Find the pressure for which the lattice parameter a of K2NaAsCl6 (Fm-3m) is 10.2831 Å, to within 0.0200 Å. The lattice parameter a comes from r2SCAN calculations in GPAW 26.7.0. The available settings are 0, 1, 2 and 4 GPa. There are no runs at any other setting.

The first run is at 1 GPa and gives 10.1646 Å.

Current value: too low. The physics says that pressure usually shortens the lattice parameters, so the next setting is 0 GPa, and it yields 10.2888 Å. That meets the target of 10.2831 Å within the tolerance, which ends the search.